Target: a lattice parameter a of 5.224 Å for ZrTi9Ge6 (Amm2), within 0.006 Å. Calculations with r2SCAN in GPAW search over pressure. Available settings for runs: 0, 3, 6 and 9 GPa, and none in between.

Run one: 6 GPa, with 5.146 Å. Because pressure usually shortens the lattice parameters, a value that is too low points to 0 GPa. That setting gives 5.226 Å. That meets the target of 5.224 Å within tolerance. The search stops here, after two runs. By interpolation, about 0.15 GPa would give exactly 5.224 Å.